Among 14 crystals of four elements, a crystal with an elastic constant C44 of 98.7 GPa within 3.0 GPa is sought. The elastic constant C44 is calculated for one candidate at a time, with PET-MAD-S 1.6 in UPET 0.3.1.

The mean nearest-neighbour distance of each candidate is known from earlier calculations and is listed below.

```
candidate,mean nearest-neighbour distance (Å)
Ga8Sb3As2P3 (P3m1),2.45
ScAlBiN3 (P3m1),2.21
ZnSiAsP (R3m),2.32
AlRuWC (P-6m2),2.24
ScAl2Ga3N6 (P3m1),1.93
MgCd3Se2S2 (P3m1),2.55
Mg2Zn3HgTe6 (P3m1),2.70
Ca3Ag3SbP2 (P-6),2.81
Mg2GeSnAs4 (I-4),2.51
CdPb3Te2Se2 (R3m),3.06
BaSrMg4Sb4 (P-3m1),3.00
Hf2NbVN4 (P-6m2),2.18
AlGa2SbAs2 (I-4m2),2.50
BaAlS2F (P4/mmm),2.41
```

Among crystals of four elements, a larger mean nearest-neighbour distance has mostly gone with a lower elastic constant C44 in earlier results. The choice of candidate is guided by this.

The elastic constant C44 of AlGa2SbAs2, taken first, comes out as 49.2 GPa. A smaller mean nearest-neighbour distance is sought because the last value is too low. The candidate Hf2NbVN4 (2.18 Å) is taken and gives 161.3 GPa. A straight line through the last two results puts the target at a mean nearest-neighbour distance of about 2.36 Å. Of the remaining candidates, ZnSiAsP comes nearest (2.32 Å) and gives 40.1 GPa. The last two results, joined by a straight line, point to a mean nearest-neighbour distance of about 2.25 Å. The candidate AlRuWC, with 2.24 Å, lies closest and gives 69.7 GPa. A straight-line estimate through the last two results gives a mean nearest-neighbour distance of about 2.16 Å. The nearest remaining candidate, ScAlBiN3 at 2.21 Å, yields 100.6 GPa. This is the crystal that was looked for. The search is concluded after five runs.